Finding a crystal with the wanted band gap among crystals that contain zinc

The question: which of 11 crystals that contain zinc has a band gap of 3.7 eV, within 0.1 eV? We calculate the band gap with DD-RSH-CAM in the unnamed plane-wave code, one candidate at a time. For the structures, we relied on a prior relaxation with r2SCAN.

The mean atomic mass is already known for every candidate, as listed below.

```
candidate	structure	mean atomic mass (u)
ZnPbTe2	P-4m2	132
ZnGeP2	I-42d	50
ZnCd2C3N6	C2/m	34
Zn3BeSeS3	R3m	48
SrZn2O3	Immm	44
HfZnO3	R-3	58
Zn3Be3Te4Se2	P1	74
ZnBeTe2	R3m	82
ZrZnN2	P3m1	46
MgZnGaAgS4	I-4	49
Zn2GaAgS4	I-42m	55
```

For crystals that contain zinc, earlier results suggest a simple rule: a higher mean atomic mass mostly means a smaller band gap. We follow it here.

We begin with Zn3BeSeS3, which gives 4.1 eV.

Above the target, so we choose Zn2GaAgS4, whose mean atomic mass of 55 u is higher, and obtain 3.3 eV.

By a linear estimate, the target should sit at a mean atomic mass near 51 u. So we try ZnGeP2, whose mean atomic mass of 50 u is closest, and obtain 1.9 eV.

Contrary to the tendency, the result for ZnGeP2 moves away from the target. Other factors besides the mean atomic mass matter, and we go on. Since the result is below the target, we pick MgZnGaAgS4, with a lower mean atomic mass of 49 u. Result: 3.7 eV.

That is within the tolerance, so the search is over.